Dependence of the basal-plane phonon-limited resistivity at 300 K of IrO2 (rutile) on biaxial strain in the (001) plane

A target basal-plane phonon-limited resistivity at 300 K of 6.33 μΩ cm for IrO2 (rutile), within 0.09 μΩ cm, is approached by varying the biaxial strain in the (001) plane, with each run computed using PBEsol in the unnamed plane-wave code. No settings other than -2.4, -1.2, 0, +1.2 and +2.4 % were available for the calculations.

An initial run at 0 % yields 6.95 μΩ cm.

Being too high, this value is followed by a second run at -2.4 %, which is needed to determine the direction of change and gives 6.35 μΩ cm. The result falls within the tolerance, and the search was terminated at this point.